Search over thickness of a film with (010) faces for a target band gap in CaF2 (Pnma)

To find the thickness of a film with (010) faces at which the band gap of CaF2 (Pnma) comes to 8.009 eV within 0.050 eV, we ran LDA calculations in SIESTA. Structure relaxation had been done in advance, with PBEsol. Runs were only possible at 3.6, 5.3, 7.1 and 8.9 Å.

At 8.9 Å, the first calculation gave 6.991 eV. After the first run at the end of the range gave too low a value, the only settings left were on one side of it. We ran 7.1 Å next. The result was 7.016 eV. The step had been in the right direction but too small. A run further on, at 3.6 Å, gave 8.033 eV. The value was within the tolerance, so we stopped after three runs.

The table below lists every run in the order it was carried out.

```
thickness (Å)  band gap (eV)
8.9                    6.991
7.1                    7.016
3.6                    8.033
```